The aim is to find, among 11 films that contain nitrogen, a crystal with an ionisation energy of 6.002 eV within 0.060 eV. Candidates are calculated one after another with r2SCAN+D4 in the unnamed plane-wave code. The mean nearest-neighbour distance of each candidate is known from earlier calculations and is listed below.

| candidate | crystal structure | film | mean nearest-neighbour distance (Å) |
|---|---|---|---|
| Ga3AlN4(010) | C2/m | 7.5 Å | 1.99 |
| CsCN(010) | Amm2 | 17.2 Å | 1.86 |
| InAlN2(11-20) | R-3m | 9.2 Å | 2.01 |
| Si3N4(0001) | P6_3/m | 4.4 Å | 1.66 |
| Sr2NF(001) | Fd-3m | 10.6 Å | 2.54 |
| Ga5AsP3N(100) | Imm2 | 5.6 Å | 2.22 |
| Ga2PN(11-20) | P3m1 | 3.5 Å | 1.94 |
| In3P2N(11-20) | P3m1 | 5.9 Å | 2.32 |
| Zn2GaNO2(100) | Cmc2_1 | 14.4 Å | 1.91 |
| AlN(11-20) | wurtzite | 4.7 Å | 1.82 |
| Al2BN3(100) | Cmc2_1 | 8.9 Å | 1.68 |

Within films that contain nitrogen, those with a larger mean nearest-neighbour distance have mostly shown a lower ionisation energy in earlier results, and this guides the search.

The first candidate is Ga5AsP3N(100), and its ionisation energy comes out as 4.994 eV.

Since the value is too low, we turn to Ga2PN(11-20), with a smaller mean nearest-neighbour distance of 1.94 Å. The result is 5.735 eV.

The result lies below the target. The next candidate therefore has a smaller mean nearest-neighbour distance: CsCN(010), at 1.86 Å, which gives 6.005 eV.

This is the crystal that was sought, and no further candidates need to be checked.